We determine, through calculations with PBEsol in the unnamed plane-wave code, the biaxial strain in the (001) plane at which the volume per atom of ZrAl3 (I4/mmm) equals 17.31 Å³ within 0.05 Å³. Only the settings -2, -1, 0, +1 and +2 % were available for the calculations, and any answer must be drawn from them.

Starting at 0 %, the calculation returns 17.05 Å³. The value so far was too low. Because stretching a crystal usually gives it more volume, the next run used +1 %, which gave 17.32 Å³. This meets the target of 17.31 Å³ within the tolerance, and the search stops.